At which biaxial strain in the (0001) plane does the minimum direct gap of HfZn2SnO6 (R3) reach 2.384 eV, within 0.010 eV? We answer this with PBE calculations in SIESTA. We can only run the calculations at -2, -1, 0, +1 and +2 %.

The first run, at 0 %, gives 2.420 eV. That is too high. One run does not show which way to go, so a second run follows at −2 %. It gives 2.533 eV. A linear estimate based on the last two runs gives +0.6 %. Next is +1 %, the closest available setting, with a result of 2.346 eV. The target of 2.384 eV lies between the results for 0 % and +1 %, which are neighbouring settings, but neither result is within the tolerance. The closest is 0 %, with 2.420 eV. A straight line between the two results reaches the target at about +0.5 %.

Here is every run from the steps above, listed in the order we made them.

| strain (%) | minimum direct gap (eV) |
|---|---|
| 0 | 2.420 |
| −2 | 2.533 |
| 1 | 2.346 |